Finding the pressure at which Pd (fcc) reaches a given volume per atom

At which pressure does Pd (fcc) have a volume per atom of 13.61 Å³, within 0.05 Å³? The calculations below, done with LDA in SIESTA 5.4.2, answer this. We can only run the calculations at 0, 5, 10, 15 and 20 GPa.

Run one, at 0 GPa: 14.16 Å³. The value so far is too high. Since pressure lowers the volume per atom, the next run was 10 GPa, which gave 13.62 Å³. This meets the target of 13.61 Å³ within the tolerance, and the search stops after two runs.